We ask which of 11 crystals that contain phosphorus has a mean nearest-neighbour distance of 2.40 Å, within 0.03 Å. The mean nearest-neighbour distance is calculated with r2SCAN+D3(BJ) in VASP, one candidate at a time.

The known mean atomic mass of each candidate is shown below.

| candidate | structure | mean atomic mass (u) |
|---|---|---|
| Ga3SbP2 | P3m1 | 65.48 |
| Ca2P | R-3m | 37.04 |
| ScB7P8 | Pmm2 | 23.03 |
| ZrTiP2Cl2 | Pm | 45.32 |
| InB3PN3 | P3m1 | 27.53 |
| ScTaP2Cl2 | P-6m2 | 59.79 |
| AlInB6P4N4 | Pm | 24.16 |
| AlGaIn2P4 | P3m1 | 56.28 |
| SbP5 | Cm | 46.10 |
| P2Te2S | R-3m | 69.84 |
| LiHgP | half-Heusler | 79.50 |

Among crystals that contain phosphorus, a higher mean atomic mass has mostly gone together with a larger mean nearest-neighbour distance in earlier results, and the search makes use of this.

The search starts with LiHgP, whose mean nearest-neighbour distance is found to be 2.63 Å.

This is too high, so a crystal with a lower mean atomic mass is chosen next: P2Te2S, with a mean atomic mass of 69.84 u. It gives 2.64 Å.

For P2Te2S, the value moved the wrong way despite its mean atomic mass, which shows that other factors play a part. The search goes on. As the value is too high, the next candidate should have a lower mean atomic mass. For AlGaIn2P4, with 56.28 u, the calculation gives 2.42 Å.

That crystal meets the target within the tolerance, so the search concludes here, having taken three runs.